Screening point defects in crystals that contain zinc by maximum gap near the Fermi level

Target: a maximum gap near the Fermi level of 4.07 eV, within 0.09 eV. Candidates: 9 point defects in crystals that contain zinc. Each is calculated in turn with PBEsol in VASP 6.6.1. Below is the distance to the site's neighbours for each candidate, as found in earlier calculations.

| candidate | crystal structure | defect | mean distance to neighbours (Å) |
|---|---|---|---|
| ZnBe3O4 | I-42m | Li-doped, +0.5% biaxial strain in the (001) plane, cell of 40 atoms | 1.862 |
| ZnIn2S4 | I4_1/amd | Ga-doped, cell of 28 atoms | 2.351 |
| Mg4ZnO5 | Immm | In-doped, cell of 50 atoms | 2.208 |
| Zn2TeSe | P-4m2 | Ga-doped, cell of 32 atoms | 2.635 |
| MgZn2O3 | P3m1 | Ag-doped, cell of 36 atoms | 2.214 |
| ZnSe2 | Pa-3 | As-doped, cell of 24 atoms | 2.481 |
| Mg5ZnO6 | C2/m | 20% Cu | 2.127 |
| ZnCd6Te7 | Cm | 8.33% In | 2.908 |
| Zn4Se3S | Cm | 8.33% As | 2.393 |

Earlier results for point defects in crystals that contain zinc suggest that a larger distance to the site's neighbours usually comes with a smaller maximum gap near the Fermi level. The search uses this.

The search starts with Ga-doped ZnIn2S4, which gives 0.81 eV.

Too low. Next comes Li-doped ZnBe3O4, with a smaller distance to the site's neighbours of 1.862 Å. Result: 4.12 eV.

This is the crystal that was looked for, so the search ends.